Tuning the minimum direct gap of MgS (rock salt) by biaxial strain in the (001) plane

We search for the biaxial strain in the (001) plane that brings the minimum direct gap of MgS (rock salt) to 3.33 eV, with a tolerance of 0.01 eV. Each run uses RPBE in Quantum ESPRESSO 7.5. The choice of settings is limited to -1, 0, +1 and +2 %.

The first run, at 0 %, gives 3.57 eV.

The result exceeds the target. A second run at +1 % is needed to see the trend, and it yields 3.45 eV.

From the last two runs, a linear estimate gives roughly +2.0 %. The nearest setting is +2 %, with a result of 3.33 eV.

The result lies within the tolerance, and the target of 3.33 eV is met after three runs.